The goal is a density of 12.49 g/cm³ for WMoN2 (P6_3/mmc), with a tolerance of 0.03 g/cm³, and the setting we vary is the biaxial strain in the (0001) plane. Each run is a PBE calculation in SIESTA. Runs exist for -1.6, -0.8, 0, +0.8 and +1.6 %. Those are the only settings we can pick from.

So first we try +1.6 %. That gives 12.22 g/cm³. The value so far is too low. We know that stretching a crystal usually lowers its density, so the next setting should lie on the side that corrects this. That points to +0.8 %, which gives 12.36 g/cm³. A straight line through the last two results hits the target at roughly +0.06 %. The nearest setting to that is 0 %, which gives 12.50 g/cm³. That meets the target of 12.49 g/cm³ within the tolerance. The search took three runs in total.